Target: an ionisation energy of 5.35 eV for As2Se3 (single layer), within 0.01 eV. The setting varied is biaxial strain in its plane, and the ionisation energy is calculated with PBEsol using GPAW. Only the following settings can be checked: 0, +0.8, +1.6 and +2.4 %.

At 0 %, the starting point, the result is 5.18 eV. Run one was made at the end of the range and returned too low a value. That leaves settings on one side only. +0.8 % comes next and gives 5.24 eV.

On a linear estimate the target lies at about +2.27 %. Running at the nearest available setting, +2.4 %, yields 5.35 eV. Since this is within tolerance, the search ends after three runs.